This example searches among 12 crystals that contain gallium. The goal is an effective hole mass of 1.1 mₑ, within 0.1 mₑ. Each run calculates one candidate with PBEsol in the unnamed code. Each candidate's minimum direct gap is known from earlier calculations and is shown in the table.

| candidate | structure | minimum direct gap (eV) |
|---|---|---|
| Sc2AlGaN4 | I-4 | 2.826 |
| ScAlGa2O6 | C2/m | 1.810 |
| GaAlP2 | P3m1 | 1.507 |
| Ga4InP5 | R3m | 1.098 |
| La2ScGaO6 | C2/m | 4.257 |
| GaIn5P6 | P3m1 | 0.435 |
| ScGaB2O6 | R-3 | 4.613 |
| ScGa3C3 | P6_3/mmc | 1.539 |
| GaAlAs2 | P3m1 | 0.813 |
| Zn2GaPN4 | I-4 | 2.917 |
| Ga4AsP3 | R3m | 1.224 |
| Ga6SbAsP4 | C222 | 0.732 |

What do earlier results tell us? For crystals that contain gallium, the effective hole mass is mostly larger when the minimum direct gap is larger. We pick candidates with this in mind.

1. First we calculate GaIn5P6. This gives 0.1 mₑ.
2. Too low. We move to a larger minimum direct gap and choose ScAlGa2O6 (1.810 eV). This gives 1.1 mₑ.

This crystal is the one we were looking for.